Task: determine the strain along [010] under uniaxial stress for which the volume per atom of Fe2CoNi4Pt (Pmm2) equals 11.330 Å³ to within 0.009 Å³, using PBEsol calculations in VASP 6.6.1. The runs are restricted to 0, +1.5, +3 and +4.5 %, and no other settings are available.

A first calculation at 0 % yields 11.273 Å³.

At present the value is too low. It is known that stretching a crystal usually gives it more volume, so the search moves to +3 %. This gives 11.385 Å³.

A straight line through the two latest results meets the target near +1.5 %, so the next run is at +1.5 %: 11.327 Å³.

This falls within the tolerance, which ends the search.